Protocol: the pressure needed for a target volume per atom of HfTaNb2N4 (P2/m)

I want to find the pressure at which HfTaNb2N4 (P2/m) has a volume per atom of 10.963 Å³, within 0.020 Å³. For this, I run PET-OMat-S calculations in UPET. The set of settings I can compute is fixed to 0, 2.5, 5 and 10 GPa, and no other setting can be checked.

My first calculation is at 2.5 GPa, with a result of 11.064 Å³.
The last run left the value too high. Given that pressure lowers the volume per atom, the next setting should be 5 GPa. With it I get 10.973 Å³.
That meets the target of 10.963 Å³ within the tolerance, and the search ends after two runs.